## Using the biaxial strain in the (001) plane to reach a given volume per atom for Cs2NaAlCl6 (Fm-3m)

Using Quantum ESPRESSO with PBEsol, we search for the biaxial strain in the (001) plane at which the volume per atom of Cs2NaAlCl6 (Fm-3m) equals 25.850 Å³ within 0.050 Å³. Calculations are possible at -3, -2, -1 and 0 %, but not at any setting in between.

We start at -3 %, which gives 25.531 Å³.

The value so far is too low. Since stretching a crystal usually gives it more volume, the next setting should be -2 %, which gives 25.878 Å³. The target of 25.850 Å³ is met within the tolerance, and the search ends here.